### Search over biaxial strain in the (001) plane for a chosen mean nearest-neighbour distance of Hf3NbO8 (Amm2)

The target was a mean nearest-neighbour distance of 2.061 Å for Hf3NbO8 (Amm2), within 0.001 Å, reached by varying the biaxial strain in the (001) plane. The calculations used WC in SIESTA 5.4.2. Runs were possible only at 0, +0.75, +1.5 and +2.25 %.

Run 1 was made at +0.75 % and gave 2.068 Å.

The last value came out too high. As stretching a crystal usually moves its atoms apart, the appropriate side was clear, and 0 % produced 2.061 Å. This was close enough to 2.061 Å to end the search. In total it took two runs.